Which of the 9 crystals of space group I4/mmm that contain gold has a shear modulus of 42.9 GPa, within 1.0 GPa? We calculate the shear modulus of one candidate after another with PBEsol in Quantum ESPRESSO. From earlier calculations, the mean nearest-neighbour distance of each candidate is already known, and the values are listed below.

```
candidate,mean nearest-neighbour distance (Å)
ZrAu2,2.88
HfAu2,2.87
AgAuSn,2.76
AuPdSn,2.75
Hf2Au,2.94
YAu2,2.97
ScAu2,2.85
CuAuSn,2.67
InAu2,2.82
```

Within crystals of space group I4/mmm that contain gold, those with a larger mean nearest-neighbour distance have in earlier results mostly shown a higher shear modulus, so the mean nearest-neighbour distance serves as a guide when choosing among the candidates.

CuAuSn is calculated first, and its shear modulus is 34.3 GPa. Since the result is below the target, we turn to a crystal with a larger mean nearest-neighbour distance, namely AgAuSn (2.76 Å). It gives 25.3 GPa. This goes against the rule of thumb, since AgAuSn lands further from the target. Other things than the mean nearest-neighbour distance matter too, and the search carries on. Since the result is below the target, we turn to a crystal with a larger mean nearest-neighbour distance, namely ZrAu2 (2.88 Å). It gives 36.1 GPa. The linear estimate from the last two results is a mean nearest-neighbour distance of roughly 2.96 Å. Among those left, YAu2, at 2.97 Å, is nearest, and its calculation gives 43.0 GPa. The search is thus finished after four runs, since this crystal is the one we set out to find.